**Picking one of the crystals of space group I-42d by its elastic constant C13**

We have 15 crystals of space group I-42d. We want one with an elastic constant C13 of 52.5 GPa, give or take 2.0 GPa. Each candidate is calculated in turn, using PET-OMAD-S in UPET 0.3.1.

Before we start, here is the mean nearest-neighbour distance of each candidate, taken from earlier calculations.

\begin{tabular}{lr}
\hline
candidate & mean nearest-neighbour distance (Å) \\
\hline
CuBTe2 & 2.349 \\
InAlN2 & 1.966 \\
SiGe2Pb & 2.491 \\
ZnGeP2 & 2.336 \\
AlCuSe2 & 2.396 \\
GaInSb2 & 2.695 \\
CuSiP2 & 2.242 \\
BeSnP2 & 2.260 \\
GeO2 & 1.754 \\
LiGaSe2 & 2.440 \\
Y2CdS4 & 2.604 \\
GePbP2 & 2.468 \\
ZnSiP2 & 2.278 \\
MgSiAs2 & 2.425 \\
CdGeAs2 & 2.493 \\
\hline
\end{tabular}

Among crystals of space group I-42d, a larger mean nearest-neighbour distance mostly goes with a lower elastic constant C13. This guides our choice.

1. First up: SiGe2Pb. We get an elastic constant C13 of 42.8 GPa.
2. Since the value is too low, a crystal with a smaller mean nearest-neighbour distance is chosen next. This is AlCuSe2, with 2.396 Å, and it gives 60.1 GPa.
3. Fit a straight line to the last two points. The target falls at a mean nearest-neighbour distance of roughly 2.438 Å. We pick LiGaSe2 (2.440 Å), the nearest one left. We get 33.1 GPa.
4. With the result below the target, the search moved to MgSiAs2, whose mean nearest-neighbour distance is smaller at 2.425 Å, and obtained 52.7 GPa.

This crystal meets the target, 52.5 GPa, and we stop after four runs.